### Screening crystals that contain magnesium by effective hole mass

Question: which of 12 crystals that contain magnesium has an effective hole mass of 0.129 mₑ, within 0.020 mₑ? The effective hole mass is calculated one candidate at a time with GLLB-SC in GPAW. Geometry relaxation was done separately, with PBE. From earlier calculations, the band gap of each candidate is known:

```
candidate,structure,band gap (eV)
MgSnPb4Se6,P2/m,0.6
MgV2O6,C2/m,4.0
Mg3Sn2PbSe6,C2/m,1.2
Mg2Zn2SeS3,Amm2,3.8
Mg2GeSnN4,Pc,3.3
MgGeP2,I-42d,2.5
Mg2Zn2SeS3,P3m1,3.1
Mg3Se2S,P3m1,5.0
Mg2Cd2Te3Se,Pmm2,2.3
SrMgZnN2,P2/m,2.3
MgBeSe2,P6_3mc,4.5
MgPb2SeS2,Imm2,1.5
```

For crystals that contain magnesium, earlier results link band gap and effective hole mass: where the band gap is larger, the effective hole mass is mostly larger as well. This sets the order of the search.

1. The first candidate is Mg2Cd2Te3Se. Its effective hole mass comes out as 0.376 mₑ.
2. To bring the value down, MgPb2SeS2 is chosen for its smaller band gap (1.5 eV). Result: 0.365 mₑ.
3. Too high. Mg3Sn2PbSe6, whose band gap is 1.2 eV, is smaller in band gap and gives 0.300 mₑ.
4. The result is too high. Moving to a smaller band gap, MgSnPb4Se6 at 0.6 eV gives 0.120 mₑ.

That is within the tolerance around the target of 0.129 mₑ, so this crystal is the answer. The search took four runs.